# A target density among crystals of the Cu3Au type

Target: a density of 17.2 g/cm³, give or take 0.5 g/cm³. Candidates: 14 crystals of the Cu3Au type. Method: PBE in VASP 6.6.1, one crystal per run. The mean atomic mass of every candidate is already known:

| candidate | mean atomic mass (u) |
|---|---|
| FePd3 | 93.8 |
| AlMo3 | 78.7 |
| Cd3Mo | 108.3 |
| YGa3 | 74.5 |
| Zr3Ag | 95.4 |
| Mg3Zr | 41.0 |
| Ni3Ge | 62.2 |
| AgPt3 | 173.3 |
| Mg3In | 46.9 |
| La3Sn | 133.9 |
| LiPt3 | 148.0 |
| CoPd3 | 94.5 |
| CdAu3 | 175.8 |
| Zr3Cd | 96.5 |

Among crystals of the Cu3Au type, a higher mean atomic mass has mostly gone with a higher density in earlier results, so the search uses that.

We start with Mg3Zr, which gives 3.1 g/cm³.

Since that is too low, we pick a crystal with a higher mean atomic mass, namely AgPt3 at 173.3 u. It gives 18.0 g/cm³.

Too high, so we go to a lower mean atomic mass: La3Sn (133.9 u), which gives 6.9 g/cm³.

Below target. Next is LiPt3, with a higher mean atomic mass of 148.0 u. Result: 16.9 g/cm³.

So this is the crystal we were looking for.